The aim is to find the thickness of a hydrogen-capped film with (111) faces at which the electron affinity of C (diamond) reaches 0.68 eV, within 0.01 eV. Calculations with r2SCAN in GPAW 26.7.0 answer this. Only the settings 4.1, 6.2, 8.2 and 10.3 Å were available for the runs.

The first run, at 6.2 Å, gives 0.56 eV. This undershoots the target. To learn which way to move, we try 10.3 Å. The result is 0.45 eV. The change made things worse. We therefore go to the other side, at 4.1 Å. It gives 0.69 eV. The tolerance is met, and the search stops after three runs.